## Selection of a crystal with a specified band gap from crystals that contain tellurium

It was to be determined which of 9 crystals that contain tellurium has a band gap of 5.15 eV within 0.10 eV. Candidates were calculated one after the other using GPAW 26.7.0 at the GLLB-SC level. Prior to these calculations, the structures were relaxed with r2SCAN.

The table below gives the previously known mean atomic mass of each candidate.

```
candidate      structure  mean atomic mass (u)
ZnTe            wurtzite                    96
MgCd2TeSe2        Cmc2_1                    89
Cd4Te2SeS          P-42m                   102
ZrTeH2O6             R-3                    32
Zr2TeS3               C2                    68
MgTe         zinc blende                    76
HgTe              P3_121                   164
CdPb3Te2Se2         R-3m                   143
ZnCd3Te4            P3m1                   114
```

For crystals that contain tellurium, it was found earlier that the band gap is mostly smaller where the mean atomic mass is higher. This trend is used in selecting candidates.

The calculations began with ZnCd3Te4, whose band gap came out as 1.29 eV. A result below the target was obtained, so ZrTeH2O6 was selected, having a lower mean atomic mass of 32 u. The calculation gave 5.20 eV. This crystal meets the tolerance and is recorded as the result of the search, which required two runs.